Searching crystals that contain iron for a chosen net spin moment per atom

This example shows how to search 8 crystals that contain iron for a net spin moment per atom of 0.512 μB, to within 0.050 μB, by calculating the net spin moment per atom of one candidate at a time with PBEsol in Quantum ESPRESSO. Earlier calculations give the density of states near the Fermi level for every candidate, as shown here.

```
candidate           DOS within 0.2 eV of the Fermi level (states/eV per atom)
FeCo6 (R-3m)                                                            1.063
Fe2PdPt (C2/m)                                                          0.809
MnFePd6 (P4/mmm)                                                        0.722
Fe2CoNi4Pt (Pmmm)                                                       0.615
Fe3N (P-6m2)                                                            1.157
FeCoO2 (P4/mmm)                                                         0.847
CrAl2FeGe2 (P-4m2)                                                      0.441
CdFePb2O4 (Pmmm)                                                        0.289
```

Earlier results for crystals that contain iron show that those with a higher density of states near the Fermi level mostly have a larger net spin moment per atom. We use this to guide our choice.

1. The search starts with MnFePd6, for which we obtain 1.094 μB.
2. Since the value is too high, we look for a lower density of states near the Fermi level. CrAl2FeGe2 has 0.441 states/eV per atom, and its result is 0.479 μB.

This lies within the tolerance, so we have found our crystal after two runs.